How the biaxial strain in the (10-10) plane controls the density of SiO2 (P6_222)

For SiO2 (P6_222), where does the density hit 2.45 g/cm³, to within 0.01 g/cm³, as we vary the biaxial strain in the (10-10) plane? We find out with Vashishta in LAMMPS. What we have to work with is a fixed set of settings, namely -3, -1.5, 0, +1.5 and +3 %.

Our opening run at -3 % yields 2.59 g/cm³.

What we have so far is too high. Physics helps here: stretching a crystal usually lowers its density. Following that, the next setting is -1.5 %, and it gives 2.55 g/cm³.

Since the last step went the right way without reaching the target, +1.5 % is next, and it gives 2.45 g/cm³.

That result is within the tolerance, and the search ends.